We look among 9 crystals that contain strontium for one with an elastic constant C44 of 40.1 GPa, within 2.0 GPa. Each candidate is calculated separately with PET-OMAD-S in UPET 0.3.1. The mean nearest-neighbour distance of every candidate is already known from previous calculations. The values are collected here:

```
candidate	structure	mean nearest-neighbour distance (Å)
SrCu2Si2	I4/mmm	2.559
SrSi2	P6/mmm	2.676
SrLi2GeS4	I-42m	2.381
SrHfB4C4	P4/m	1.744
SrSi2	R-3m	2.695
SrCa3S	Pm-3m	3.053
SrMgCuSb2	P3m1	2.837
SrCd2Si2	I4/mmm	2.699
SrGa2Ag3	P6/mmm	2.790
```

In earlier work on crystals that contain strontium, crystals with a larger mean nearest-neighbour distance mostly had a lower elastic constant C44. We rely on this trend, within crystals that contain strontium, to pick the next candidate.

We start with SrCu2Si2 and obtain 68.2 GPa. The value exceeds the target. Next is SrMgCuSb2, with a larger mean nearest-neighbour distance, namely 2.837 Å. The calculation gives 20.8 GPa. A straight line through the last two results puts the target at a mean nearest-neighbour distance of about 2.724 Å. Of the crystals left, SrCd2Si2 comes nearest (2.699 Å), and it gives 32.3 GPa. Drawing a straight line through the last two results, we expect the target at a mean nearest-neighbour distance of roughly 2.605 Å. We take SrSi2 (P6/mmm) (2.676 Å) and obtain 39.8 GPa. That makes it the crystal we set out to find.